**Adjusting thickness of a film with (100) faces to reach a target surface energy for InHO2 (Pmn2_1)**

At which thickness of a film with (100) faces does the surface energy of InHO2 (Pmn2_1) come to 1.095 J/m² within 0.002 J/m²? This was determined from a series of PBE calculations performed with the unnamed code. Runs are available at 6.7, 10, 13.3 and 16.7 Å and at no other settings.

We began at 10 Å, which yields 1.069 J/m². As the result lies below the target and one point alone does not show which way to proceed, we tried 13.3 Å next, obtaining 1.089 J/m². The last step went in the right direction but not far enough, so the next run was made further on, at 16.7 Å. It gives 1.095 J/m². As this falls within the tolerance, the search stops, having taken three runs in total.